# Target volume per atom in crystals that contain sodium

The question is which of 11 crystals that contain sodium has a volume per atom of 19.00 Å³, within 0.70 Å³. The volume per atom is calculated with PET-MAD-S 1.6 in UPET 0.3.1, one candidate after the other.

Known mean atomic mass of each candidate:

| candidate | structure | mean atomic mass (u) |
|---|---|---|
| Na2Tl2PBr | P4mm | 94 |
| Na2Bi2TeS3 | Cm | 86 |
| NaIn3 | Cu3Au type | 92 |
| NaPb | R-3m | 115 |
| CsRbNa2Be2F8 | P3 | 31 |
| Na3AsSe3 | P2_13 | 54 |
| NaSr2SiI | P4mm | 71 |
| Na2YAuF6 | Fm-3m | 45 |
| Na6CS | Pmmm | 23 |
| Na2CuAgI4 | P-42m | 91 |
| Na2In2S3 | C2/m | 53 |

Among crystals that contain sodium, a higher mean atomic mass mostly goes with a larger volume per atom. Earlier results show this, and the search uses it. We start with Na2CuAgI4. It gives 36.62 Å³. This is too high. So a crystal with a lower mean atomic mass is next: CsRbNa2Be2F8, with 31 u. It gives 16.91 Å³. A straight line through the last two results points to a mean atomic mass of about 37 u. So Na2YAuF6, with 45 u, is next. This gives 19.00 Å³. This crystal is the match. The search took three runs.